Search among point defects in crystals that contain nitrogen for a given change in volume per atom

Goal: a change in volume per atom of 10.754 %, within 0.400 %, among 13 point defects in crystals that contain nitrogen. One candidate per run, calculated with TPSS in VASP.

Earlier calculations give the distance to the site's neighbours of each candidate:

```
candidate  crystal structure                      defect  mean distance to neighbours (Å)
TaNbN2                 P-6m2  Bi-doped, cell of 48 atoms                             2.43
YSc2InN4                P2/m                       25% O                             2.36
NbN                NiAs type                       25% F                             2.56
Ta3Mo3N4                P4mm                       25% P                             2.62
Al2GaP2N                P3m1  Hg-doped, cell of 24 atoms                             2.48
W2Mo3N5                P-6m2                      25% Hf                             2.30
Al5Ga3N8                P3m1                    16.7% Pb                             2.32
Hf4N3                    R3m                     16.7% B                             2.31
Ta2AlMoN2               P4mm   S-doped, cell of 24 atoms                             2.43
InBSbN                  P3m1  Be-doped, cell of 36 atoms                             1.63
Ti4CN                  I-4m2   O-doped, cell of 30 atoms                             2.11
Ga2InN3               Cmc2_1                    12.5% Si                             1.80
Hf7TiC4N4               Pmm2  Zr-doped, cell of 32 atoms                             2.29
```

For point defects in crystals that contain nitrogen, the change in volume per atom is mostly larger where the distance to the site's neighbours is larger, according to earlier results. The next candidate is chosen on this basis. NbN with 25% F comes first and gives 8.118 %. This is too low, so the next candidate has a larger distance to the site's neighbours: Ta3Mo3N4 with 25% P, with 2.62 Å. It gives 10.670 %. The target is met by Ta3Mo3N4 with 25% P with 10.670 %, after two runs.